For Y2AlNiO6 (R-3), which biaxial strain in the (0001) plane gives an in-plane stress of 3.0 GPa within 0.6 GPa? Calculations with SevenNet-0 in SevenNet decide. Given: calculations can be carried out at -2, -1, +1 and +2 % and at no intermediate or further setting.

First result, at -1 %, is -2.7 GPa. The value is too low. Given that more stretching needs more tensile stress, the appropriate next setting is +2 %. The run with +2 % gives 5.7 GPa. Estimate (straight line, last two runs): +1.0 %. Available setting closest to it: +1 %, with 2.8 GPa. That meets the target of 3.0 GPa within the tolerance, so no further run is needed.